To find the pressure giving TaNb2N3 (Immm) a mean nearest-neighbour distance of 2.1614 Å (tolerance 0.0005 Å), a series of SevenNet-l3i5 calculations was carried out in SevenNet 0.13.0. The settings open to calculation are limited to 0, 1.5, 3 and 6 GPa.

The search begins at 0 GPa, which gives 2.1669 Å. At this stage the result is too high. It is known that pressure usually brings the atoms closer together, so the search moved to 3 GPa, which gave 2.1613 Å. This lies within the tolerance, so the search ends here. By interpolation, a value of exactly 2.1614 Å corresponds to about 2.95 GPa.